Finding the biaxial strain in the (010) plane that gives TiTaSi4 (F222) a chosen volume per atom

Calculations with PET-OMat-S in UPET seek the biaxial strain in the (010) plane at which the volume per atom of TiTaSi4 (F222) equals 14.90 Å³, within 0.04 Å³. Runs can be made at -2, -1, 0, +1 and +2 % only.

A first calculation at 0 % yields 14.45 Å³. So far the value was too low. The search moved to +1 % because stretching a crystal usually gives it more volume. This run gave 14.67 Å³. The last two runs define a straight line. It meets the target at about +2.0 %. The next run is at +2 %, the nearest setting. The result is 14.90 Å³. The value is within the tolerance of the target, so the search stopped.